# Which strain along [001] under uniaxial stress gives La2LuAlO6 (C2/m) the wanted transverse strain

The question is at which strain along [001] under uniaxial stress the transverse strain of La2LuAlO6 (C2/m) reaches -0.54 %, within 0.05 %. I answered it with LDA calculations in VASP 6.6.1. Only -1.6, -0.8, +0.8 and +1.6 % are available as settings for the runs.

Starting at +0.8 %, the result is -0.27 %. So far the value is too high. The next setting follows from the fact that a crystal that is stretched in one direction usually shrinks across it, which points to +1.6 %. Its result is -0.52 %. This is close enough to -0.54 %, and the search ends after two runs.